For Si5Ge3 (P3m1), which biaxial strain in the (0001) plane brings the minimum direct gap to 0.66 eV, within 0.01 eV? We calculate it with WC, using FLEUR MaX-R8.1. Before these calculations, the structures had been relaxed with PBEsol. Only -1.5, -1, -0.5 and 0 % are possible settings for a run here.

Run one, at 0 %: 0.50 eV. The first run used a setting at the end of the range. Its result was too low. Only settings on one side remain. The next run uses −0.5 %. It gives 0.58 eV. A straight line through the last two runs reaches the target at about −1.00 %. The nearest available setting is −1 %, and it gives 0.66 eV. That is within the tolerance, so the search stops here.